Target: a lattice parameter a of 4.178 Å ± 0.002 Å for Al3Cu3Ir2 (P-6m2). Parameter varied: pressure. Method: PBE, GPAW. The available settings are limited to 0, 2, 4 and 6 GPa, and each run uses one of these.

Starting at 0 GPa, the calculation yields 4.225 Å.

At this stage the result is too high, and pressure usually shortens the lattice parameters. Setting 2 GPa is therefore run next. It gives 4.208 Å.

Estimate (straight line through the last two runs): about 5.5 GPa. Next run at 6 GPa, nearest available. Result: 4.177 Å.

This meets the target of 4.178 Å within the tolerance, and the search stops here.